The task is to find which of 13 crystals of space group R-3 has a transverse speed of sound of 2.222 km/s, within 0.080 km/s. The transverse speed of sound is calculated for one candidate at a time, with SevenNet-0 in SevenNet 0.13.0. Earlier calculations give the volume per atom of each candidate. The table lists them.

<table>
<tr><th>candidate</th><th>volume per atom (Å³)</th></tr>
<tr><td>LuGaO3</td><td>11.807</td></tr>
<tr><td>Ga2O3</td><td>10.545</td></tr>
<tr><td>TaSn2BiO6</td><td>15.304</td></tr>
<tr><td>MgTiO3</td><td>10.548</td></tr>
<tr><td>Li2NbVO6</td><td>10.304</td></tr>
<tr><td>SnPbB2O6</td><td>12.480</td></tr>
<tr><td>La2HfPbO6</td><td>16.499</td></tr>
<tr><td>GePbB2O6</td><td>11.415</td></tr>
<tr><td>MgMnO3</td><td>10.100</td></tr>
<tr><td>SiPbB2O6</td><td>10.729</td></tr>
<tr><td>MgCoO3</td><td>9.681</td></tr>
<tr><td>AlInO3</td><td>10.884</td></tr>
<tr><td>SiSn3O8</td><td>10.478</td></tr>
</table>

The candidates are crystals of space group R-3. For such crystals of space group R-3, earlier results link a larger volume per atom with a lower transverse speed of sound in most cases. The choice relies on this link. MgTiO3 is calculated first. Its transverse speed of sound is 4.452 km/s. The result is above the target. So a crystal with a larger volume per atom comes next: La2HfPbO6, at 16.499 Å³. It yields 2.218 km/s. This crystal is the one sought. The search ends.